The task is to find the share of Zn replaced by Mg at which Zn3CdSeS3 (R3m) has a band gap of 2.58 eV, within 0.05 eV, using r2SCAN in VASP. Calculations are available only at the following settings: 0, 33.3, 66.7 and 100 %.

The search begins at 0 %, with a result of 2.01 eV. Since the first run sat at the edge of the available settings and fell short, the next run uses 66.7 % from the remaining side. The result is 2.61 eV. The result meets the target of 2.58 eV within the tolerance, so no further run is needed. The search took two runs.